Target: a volume per atom of 8.57 Å³ ± 0.01 Å³ for Fe3NiB2 (Fmm2), by adjusting the strain along [001] under uniaxial stress. Calculations: PBEsol, VASP 6.6.1. The calculations can be run at -3, -2, -1 and 0 % and at no other settings.

The search begins at 0 %, with a result of 8.66 Å³. The current result is too high, and stretching a crystal usually gives it more volume. The search therefore moves to −1 % and obtains 8.63 Å³.

From a linear estimate the target lies at about −3.0 %. Running at the nearest setting, −3 %, yields 8.57 Å³. That is close enough to the target of 8.57 Å³, and no further runs are needed.